**V2O5 (single layer): setting the ionisation energy by biaxial strain in its plane**

The aim is to find the biaxial strain in its plane at which the ionisation energy of V2O5 (single layer) reaches 8.68 eV, to within 0.01 eV. Calculations with PBEsol+U in VASP are used for this. Each structure had first been relaxed with PBE. The available settings are limited to -0.75, 0, +0.75 and +1.5 %.

The first run, at 0 %, gives 8.75 eV.
The value is too high. With only one run the direction is unknown, so a second run follows at -0.75 %, giving 8.81 eV.
A straight line through the last two runs reaches the target at about +0.87 %. The nearest available setting is +0.75 %, which gives 8.71 eV.
From the last two runs, a linear estimate places the target at roughly +1.20 %. The run at +1.5 %, the nearest setting, yields 8.68 eV.
That is close enough to 8.68 eV, and the search finishes here.